# Matching a target lattice parameter a within a set of crystals of space group R3 that contain oxygen

This section searches 12 crystals of space group R3 that contain oxygen for a lattice parameter a of 5.3548 Å within 0.0400 Å. Each candidate is calculated in turn with optB88-vdW in SIESTA.

The mean atomic mass of each candidate is already known and appears in the following table.

```
candidate   mean atomic mass (u)
BaSrLaRuO6                 56.09
Li2TaNbO6                  38.37
La3ScO6                    55.77
TiZn2GeO6                  34.73
Sc2TiGeO6                  30.64
MgZn5O6                    37.27
La2ScInO6                  53.36
Li2TaVO6                   34.18
LaScIn2O6                  50.95
GaIn3O6                    51.02
BaScAlB2O7                 28.57
Li2NbBiO6                  41.18
```

Earlier results for crystals of space group R3 that contain oxygen show that those with a higher mean atomic mass mostly have a larger lattice parameter a. This guides the choice of candidates.

The first candidate is MgZn5O6, and its lattice parameter a comes out as 5.6914 Å. The result is too high. A lower mean atomic mass points to BaScAlB2O7, with 28.57 u, and the calculation gives 5.1488 Å. From a linear estimate through the last two results, the target lies at a mean atomic mass of about 31.87 u. The closest remaining crystal, Sc2TiGeO6 (30.64 u), gives 5.3550 Å. With this value within the tolerance, the search has found its crystal after three runs.